Search among crystals that contain selenium for a chosen bulk modulus

PBEsol calculations in VASP are used to find, among 14 crystals that contain selenium, one with a bulk modulus of 92.02 GPa. A result within 0.90 GPa counts as a match. Candidates are calculated one by one.

The mean nearest-neighbour distances of the candidates come from earlier calculations. They are as follows.

```
candidate            mean nearest-neighbour distance (Å)
Zn2CdSe3 (P3m1)                                     2.47
In2Ag2TeSe3 (C2)                                    2.63
Pb4Se3S (Pm-3m)                                     3.03
Cd5Se4S (R3m)                                       2.60
Sn3Se2S (P-3m1)                                     2.93
AlInCu2Se4 (P-3m1)                                  2.34
Zn2SeO (P-4m2)                                      2.13
K4Li4Se3S (I4mm)                                    2.79
Pb3Te2Se (P-3m1)                                    3.14
Zn5TeSeS3 (R3m)                                     2.37
Cd3HgSe2S2 (P3m1)                                   2.57
BeCd2Se3 (I-4m2)                                    2.45
Cd2Hg3Te3Se2 (Imm2)                                 2.73
Mg3TeSeS (P3m1)                                     2.55
```

Within crystals that contain selenium, the bulk modulus is mostly lower where the mean nearest-neighbour distance is larger. Earlier results show this trend. It guides which candidate comes next.

1. First candidate: Pb3Te2Se, with a bulk modulus of 47.68 GPa.
2. Too low. AlInCu2Se4 is chosen next for its smaller mean nearest-neighbour distance of 2.34 Å. The result is 58.25 GPa.
3. The value falls short. Moving to a smaller mean nearest-neighbour distance, the next candidate is Zn2SeO (2.13 Å). It gives 92.54 GPa.

This crystal is the one sought. The search ends.